## A search of crystals that contain tellurium for a given density

Out of 12 crystals that contain tellurium, I looked for one with a density of 5.28 g/cm³, within 0.07 g/cm³. Each candidate was calculated in turn using SevenNet-l3i5 in SevenNet. The mean atomic mass was already available for all the candidates and is listed below.

```
candidate	structure	mean atomic mass (u)
Sn5TeS4	I4/m	84.94
Cd3TeSe2	Imm2	103.80
Cu2HgSnTe4	Aem2	119.60
NaIn3P2Te2	P-4m2	85.57
MgCd2Hg3Te6	P3m1	134.71
ZnTe	P3m1	96.49
Zn5SnTe6	P3m1	100.93
InCuTe2	R-3m	108.39
RbTeSeO6	Imma	43.11
Zn4TeSe2S	P-42m	72.39
KBiTe2	R-3m	125.82
Be2TeSe	P-4m2	56.15
```

The choice of candidates was guided by earlier results for crystals that contain tellurium, in which a higher mean atomic mass is mostly accompanied by a higher density. First, MgCd2Hg3Te6 was calculated, and the result is 6.13 g/cm³. The value is above the target, so the next candidate has a lower mean atomic mass. This is Cd3TeSe2 (103.80 u), which gives 5.40 g/cm³. A linear estimate based on the last two results suggests a mean atomic mass of about 98.72 u. Of the remaining crystals, Zn5SnTe6 (100.93 u) lies nearest to this, and its result is 5.31 g/cm³. This is within the tolerance, so this crystal is the one that was being looked for.